Goal: a density of 16.526 g/cm³ for TaNbW2 (F-43m), within 0.040 g/cm³, by choice of pressure. The runs are done with PBEsol in VASP. The choice of settings is limited to 0, 3, 6 and 12 GPa.

The search begins at 3 GPa, with a result of 16.358 g/cm³. It is known that pressure raises the density. The value so far is too low, so the next run uses 6 GPa, with a result of 16.535 g/cm³. This falls within the tolerance. The search is complete after two runs. An interpolation between the runs places exactly 16.526 g/cm³ at about 5.85 GPa.